### Identifying a crystal with a required volume per atom among crystals of space group Pmma

This section describes a search among 13 crystals of space group Pmma for a volume per atom of 12.8 Å³ (tolerance 0.6 Å³). Candidates were calculated sequentially with PBEsol in VASP 6.6.1. The candidates and their known mean atomic mass are as follows.

```
candidate  mean atomic mass (u)
MgPb                        116
NbWCO                        76
FeNi2Pt                      92
MgZnCd2O4                    47
PtSi                        112
Bi                          209
CaPbO2                       70
Y2MnCo2Ni                    68
TiGeO4                       31
AgRu                        104
ZrHfV2Re2                   124
Co2SiGe                      55
YScAl4                       40
```

For crystals of space group Pmma, earlier calculations indicate that the volume per atom is mostly larger where the mean atomic mass is higher. This relation informed the order in which candidates were examined. The calculation for CaPbO2, the first candidate, gives 15.9 Å³. The value lies above the target. The next candidate, MgZnCd2O4, has a lower mean atomic mass of 47 u and yields 11.6 Å³. A straight line through the last two results puts the target at a mean atomic mass of about 53 u. Of the remaining candidates, Co2SiGe comes closest (55 u), and it gives 11.7 Å³. Since the result is too low, a candidate with a higher mean atomic mass was selected, namely Y2MnCo2Ni (68 u), which gives 14.9 Å³. Although the rule guiding the search, combined with the results of four runs, indicates that the desired crystal should have a mean atomic mass of between 55 u and 68 u, none of the candidates still to be tried lies in that range, and the search therefore ends here. The value closest to the target of 12.8 Å³ was 11.7 Å³, for Co2SiGe.